**Which of the crystals of space group P4/nmm comes closest to a target minimum direct gap**

Among 10 crystals of space group P4/nmm, which one reaches a minimum direct gap of 1.98 eV, within 0.06 eV? Candidates are calculated one by one with PBE in GPAW 26.7.0. All calculations start from structures already relaxed with rev-vdW-DF2. Already known for every crystal is the mean atomic mass, given in the table below.

| candidate | mean atomic mass (u) |
|---|---|
| GePbO2 | 78.0 |
| MgSn2O3 | 51.6 |
| ZnPtO2 | 73.1 |
| MgSnO2 | 43.8 |
| LiHO | 8.0 |
| GeSnO2 | 55.8 |
| MgGeO2 | 32.2 |
| CdPbO2 | 87.9 |
| PbIF | 117.7 |
| Pb2SeS | 131.4 |

Going by earlier results for crystals of space group P4/nmm, those with a higher mean atomic mass mostly have a smaller minimum direct gap. This guides which one to try. A first run on Pb2SeS yields 0.31 eV. With the last result too low, GePbO2 follows (mean atomic mass 78.0 u, which is lower), and it gives 1.56 eV. Based on a straight line through the previous two results, a mean atomic mass of about 60.1 u should do it. That makes GeSnO2 (55.8 u) the best choice left, and it gives 1.97 eV. With that, the search is over, since this crystal meets the target within tolerance.